The question is which strain along [0001] under uniaxial stress brings the volume per atom of Sc2AlGaS6 (R3) to 18.59 Å³, within 0.01 Å³. Calculations with PET-OMAD-S+D3(BJ) in UPET answer it. The set of possible settings is limited to -2, -1, 0, +1 and +2 %.

First setting: +1 %. Result: 18.67 Å³.

So far the result is too high. Since stretching a crystal usually gives it more volume, the next setting is 0 %. It gave 18.59 Å³.

This is within the tolerance. The search ends.